This entry records a search among 8 films with (0001) faces that contain germanium for a surface energy of 1.93 J/m², within 0.06 J/m². I run PET-MAD-S 1.6 in UPET 0.3.1 for one candidate at a time. The mean nearest-neighbour distance of each candidate is known from earlier calculations:

| candidate | crystal structure | film | mean nearest-neighbour distance (Å) |
|---|---|---|---|
| MgGeO3(0001) | R-3 | 18.6 Å | 1.89 |
| GeO2(0001) | P3_221 | 5.8 Å | 1.69 |
| TaGe2(0001) | P6_222 | 9.0 Å | 2.63 |
| Ge(0001) | P6_3/mmc | 12.0 Å | 2.89 |
| NbGe2(0001) | P6_222 | 9.1 Å | 2.64 |
| Ge3N4(0001) | P6_3/m | 6.2 Å | 1.77 |
| TaSiGe(0001) | P3_212 | 11.2 Å | 2.60 |
| GeSb2Te4(0001) | R-3m | 12.9 Å | 2.98 |

Among films with (0001) faces that contain germanium, a larger mean nearest-neighbour distance has mostly gone with a lower surface energy in earlier results, so I let that guide which candidate to try. Starting with TaGe2(0001), I obtain a surface energy of 1.68 J/m². Too low, so I move to a smaller mean nearest-neighbour distance and pick TaSiGe(0001) (2.60 Å). The result is 1.97 J/m². This is the crystal I was looking for.